The target is an effective electron mass of 0.51 mₑ, with a tolerance of 0.03 mₑ. We compute candidates from 8 crystals of three elements one after the other, using AM05 in Elk 10.4.9. A relaxation with PBEsol precedes these calculations and fixes the structures.

The table below lists the minimum direct gap of each candidate from earlier calculations.

```
candidate,minimum direct gap (eV)
CuAgCl2 (P-4m2),0.4
BaSr2O3 (P-3m1),2.7
HfNF (half-Heusler),4.1
ScInN2 (R-3m),2.6
MgTiO3 (cubic perovskite),2.3
Sr3SeO2 (P-3m1),2.0
AlInAs2 (P-4m2),0.7
TiSiC2 (P3m1),1.3
```

Earlier results for crystals of three elements show that those with a larger minimum direct gap mostly have a larger effective electron mass. This guides the choice of the next candidate.

We begin with MgTiO3 and find 0.32 mₑ.

To raise the result, we pick BaSr2O3, whose minimum direct gap is larger at 2.7 eV. The calculation gives 0.53 mₑ.

This crystal is the one the search looks for, and the search ends after two runs.